To find which of 14 films with (001) faces that contain oxygen reaches a band gap of 3.24 eV within 0.20 eV, we ran r2SCAN calculations in VASP, one candidate at a time. From earlier calculations we had the following values of mean nearest-neighbour distance for the candidates.

\begin{tabular}{lrrr}
\hline
candidate & crystal structure & film & mean nearest-neighbour distance (Å) \\
\hline
Ba2IrO4(001) & I4/mmm & 6.6 Å & 2.25 \\
ScGaO3(001) & Pnma & 10.0 Å & 1.98 \\
Sc2TaNbO8(001) & Immm & 3.4 Å & 2.01 \\
SrWO4(001) & I4\_1/a & 8.9 Å & 1.92 \\
MgSiO3(001) & C2/c & 9.8 Å & 1.68 \\
SnO2(001) & P4\_2/mnm & 8.0 Å & 2.00 \\
LiScO2(001) & P4\_12\_12 & 4.9 Å & 1.90 \\
BaO2(001) & I4/mmm & 6.8 Å & 1.88 \\
YNbO4(001) & P2/c & 5.3 Å & 1.92 \\
BiPO4(001) & Cmcm & 14.4 Å & 1.67 \\
LaLuO3(001) & P2\_1/m & 13.3 Å & 2.23 \\
Ba2PdO3(001) & Immm & 19.8 Å & 2.26 \\
CsClO4(001) & F-43m & 8.1 Å & 1.75 \\
Sr2CuO4(001) & I4/mmm & 6.1 Å & 2.11 \\
\hline
\end{tabular}

Earlier results for films with (001) faces that contain oxygen showed that those with a larger mean nearest-neighbour distance mostly have a smaller band gap. This guided the choice of candidates.

The search began with SrWO4(001). Its band gap was 4.82 eV.

Since the result was too high, we chose Sr2CuO4(001), with a larger mean nearest-neighbour distance (2.11 Å). Its result was 0.00 eV.

Following a straight line through the last two points, we aimed for a mean nearest-neighbour distance of about 1.98 Å. The nearest remaining crystal, ScGaO3(001) at 1.98 Å, gave 3.42 eV.

So this was the crystal in question, found after three runs.